We want the biaxial strain in the (0001) plane at which MgZnO2 (R-3m) has a band gap of 2.60 eV, give or take 0.01 eV. The runs below use PBE in Elk 10.4.9. Before these calculations, the structures had been relaxed with a different method, PBEsol. Only the following settings are available for the runs: 0, +0.8, +1.6 and +2.4 %.

A first calculation at 0 % comes out at 2.66 eV. Too high on the first try, and that try was already at one end of the range. So the remaining candidates all lie on one side, and the next run uses +1.6 %, giving 2.55 eV. From the last two results, a straight line hits the target at roughly +0.87 %. The nearest setting, +0.8 %, gives 2.61 eV. That meets the target within the tolerance, and the search ends here.